The question is which of 14 crystals of four elements has a minimum direct gap of 3.912 eV, within 0.200 eV. The minimum direct gap is calculated for one candidate at a time with PBE0@PBE in GPAW. The crystal structures were relaxed beforehand with PBEsol.

The mean atomic mass, known beforehand for all candidates, is given in the table below.

\begin{tabular}{lr}
\hline
candidate & mean atomic mass (u) \\
\hline
K2TaNbO6 (Pm) & 44.80 \\
KYHf2Se6 (Amm2) & 95.88 \\
MgZn2Cd3Te6 (P3m1) & 104.82 \\
La8Se3N4O3 (Pm) & 80.68 \\
Cs2PNO6 (Pm) & 40.68 \\
AlInAsP (R3m) & 61.92 \\
Mg2TaAlO6 (Fm-3m) & 35.25 \\
BaHf2PbO6 (P4/mmm) & 79.75 \\
LaYAl2O6 (Imm2) & 37.78 \\
LiBiTeSe (Pmn2\_1) & 105.62 \\
SrLi4Se2Cl2 (P4/mmm) & 38.25 \\
Mg2SiSnO6 (R3) & 29.14 \\
CsKMgS2 (P-4m2) & 52.09 \\
NaLaSn2O6 (P4/mmm) & 49.53 \\
\hline
\end{tabular}

Earlier results for crystals of four elements show that those with a higher mean atomic mass mostly have a smaller minimum direct gap, which helps guide the choice of the next candidate.

The first candidate is KYHf2Se6, and its minimum direct gap comes out at 2.361 eV. As the result lies below the target, the search continues with AlInAsP, where the mean atomic mass is lower at 61.92 u, and obtains 2.148 eV. The result for AlInAsP moved away from the target, against the rule of thumb, so the mean atomic mass is evidently not all that matters. The search continues regardless. Being too low, this calls for a candidate with a mean atomic mass that is lower. Mg2SiSnO6, at 29.14 u, gives 6.109 eV. Following a linear estimate based on the last two results, a mean atomic mass near 47.32 u should hit the target. Among the candidates left, NaLaSn2O6 (49.53 u) is nearest and gives 4.584 eV. A linear estimate from the last two results points to a mean atomic mass of roughly 58.51 u. The nearest remaining crystal is CsKMgS2 (52.09 u), and its result is 4.102 eV. This is the crystal we were looking for, so the search stops here.